For C (diamond), the pressure is sought at which the volume per atom comes to 5.71 Å³ (within 0.01 Å³). The runs use WC in SIESTA 5.4.2. Only the settings 0, 3, 6, 9 and 12 GPa are available for runs.

The first run, at 0 GPa, gives 5.74 Å³. So far the value is too high, and pressure lowers the volume per atom. Hence the next run uses 3 GPa. Result: 5.71 Å³. The target 5.71 Å³ is met within the tolerance, and the search ends.